A target bulk modulus among crystals of space group P4/mmm

We look for a bulk modulus of 70 GPa, within 7 GPa, among 11 crystals of space group P4/mmm. One crystal is calculated at a time. The method is PET-MAD-S 1.6, and the program is UPET.

Previously calculated values of the mean nearest-neighbour distance are shown below. Each row is one candidate.

\begin{tabular}{lr}
\hline
candidate & mean nearest-neighbour distance (Å) \\
\hline
HfAl & 2.9450 \\
SnPbTeS & 3.0875 \\
TaNbRu6 & 2.7391 \\
NbW3 & 2.7739 \\
TaVRu2 & 2.6184 \\
Sc2PBr & 2.8944 \\
Zr2TiIn & 3.0699 \\
GaInN2 & 2.2298 \\
LaCd2Ru2B & 2.4638 \\
Al2SbAs & 2.7596 \\
Cs3Rb2Cl5 & 3.4952 \\
\hline
\end{tabular}

For crystals of space group P4/mmm, earlier data link mean nearest-neighbour distance and bulk modulus in opposite directions. A larger mean nearest-neighbour distance mostly comes with a lower bulk modulus. The search follows this link.

For LaCd2Ru2B, the first candidate, the bulk modulus is 128 GPa. The last result is too high. A larger mean nearest-neighbour distance should help, so TaNbRu6 (2.7391 Å) is calculated. It gives 241 GPa. TaNbRu6 did not follow the tendency. Its result is further from the target. The mean nearest-neighbour distance is not the whole story, and the search goes on. To bring the value down, we move to Cs3Rb2Cl5, whose mean nearest-neighbour distance of 3.4952 Å is larger. Its result is 18 GPa. The result is below the target. The next candidate should have a smaller mean nearest-neighbour distance. That is SnPbTeS, at 3.0875 Å, which gives 46 GPa. The linear estimate for the mean nearest-neighbour distance is about 2.7380 Å. Of the remaining crystals, Al2SbAs is closest, at 2.7596 Å. The value is 74 GPa. This matches the target of 70 GPa within the tolerance. The search ends with this crystal.